Among 8 crystals of space group P4/nmm, which one has an elastic constant C13 of 80 GPa (within 1 GPa)? We compute candidates singly with PBEsol in the unnamed plane-wave code.

We start from the volume per atom of the candidates, which earlier calculations provide and the following table shows.

```
candidate,volume per atom (Å³)
NaZnGe,19.869
ThTeO,21.016
ThSeO,18.603
ThAl2Au2,19.752
ZrSiS,16.564
ThSO,17.294
HfTiN2,10.500
ZrNbN2,11.150
```

For crystals of space group P4/nmm, earlier results link a larger volume per atom mostly to a lower elastic constant C13. We pick candidates with this in mind. The first candidate is ZrNbN2, and its elastic constant C13 comes out as 109 GPa. Since the value is too high, we choose ZrSiS, with a larger volume per atom of 16.564 Å³, and obtain 80 GPa. With this the target 80 GPa is reached, and this crystal is our answer. The search uses two runs.